Matching a desired band gap within crystals that contain caesium

From a pool of 10 crystals that contain caesium, one candidate at a time is calculated with PBE in CP2K, with the goal of finding a band gap of 4.63 eV to within 0.20 eV. All structures had been optimised with LDA before the present calculations. For each candidate, the mean atomic mass is available in advance and is shown below.

| candidate | structure | mean atomic mass (u) |
|---|---|---|
| CsZnBP2O8 | P-1 | 31 |
| CsTiSeO | Pmm2 | 69 |
| CsPt2Se3 | R-3m | 127 |
| Cs2TiIBrCl4 | I4mm | 74 |
| Cs4WSeO6 | P3 | 74 |
| CsYAl8 | C2/m | 44 |
| CsZnBAsPO8 | P1 | 34 |
| Cs2Zn2B2AsP3O16 | P1 | 32 |
| Cs2In2Br3F3 | R3m | 79 |
| Cs2Rb2WSeO6 | P3 | 66 |

The choice of candidates is guided by the observation, from earlier results for crystals that contain caesium, that a higher mean atomic mass tends to coincide with a smaller band gap.

1. The search starts with CsZnBAsPO8, yielding 4.11 eV.
2. The result is below the target, so CsZnBP2O8, with a lower mean atomic mass of 31 u, is calculated next and gives 5.36 eV.
3. The result is above the target, so Cs2Zn2B2AsP3O16, with a higher mean atomic mass of 32 u, is calculated next and gives 4.53 eV.

This crystal therefore meets the criterion of 4.63 eV, and the search concludes after three runs.